The in-plane stress of Fe3Ni2 (P4/mmm) is to reach -4.9 GPa, within 0.4 GPa, by a suitable choice of biaxial strain in the (001) plane. Calculations with PET-OMat-S in UPET find it. The search is restricted to -2, -1, +1 and +2 %, since no other settings can be run.

At -1 %, the first run gives -2.5 GPa. So far the result is too high, and more stretching needs more tensile stress. This points to -2 %, which gives -5.1 GPa. The result meets the target -4.9 GPa within the tolerance, so no further run is needed. Exactly -4.9 GPa would lie at about -1.92 %, by interpolation between the runs.